One of 12 crystals of space group Fm-3m is to be identified whose mean nearest-neighbour distance comes to 2.4851 Å, within 0.0300 Å. The candidates are calculated in turn with r2SCAN in VASP.

The following table lists the candidates together with the mean atomic mass of each, already known.

```
candidate  mean atomic mass (u)
Ba2LiReO6                 56.38
Cs2PtF6                   63.88
Rb3BiCl6                  67.81
Cs2PbF6                   65.22
Cs2AgBiF6                 69.67
Sr6ZrO8                   49.66
KSbF6                     34.36
Sr2ZnWO6                  52.05
Ba2ZrTiO6                 50.97
Sr2ZrPbO6                 56.97
Rb2KScF6                  36.90
K2AgBiCl6                 60.77
```

Among crystals of space group Fm-3m, a higher mean atomic mass has mostly gone with a larger mean nearest-neighbour distance in earlier results, and the choice is made accordingly.

Cs2PbF6 is calculated first and gives 2.3447 Å.

This is too low, so a crystal with a higher mean atomic mass is taken next: Cs2AgBiF6, with a mean atomic mass of 69.67 u. It gives 2.4857 Å.

This crystal is therefore the one sought, and the search ends.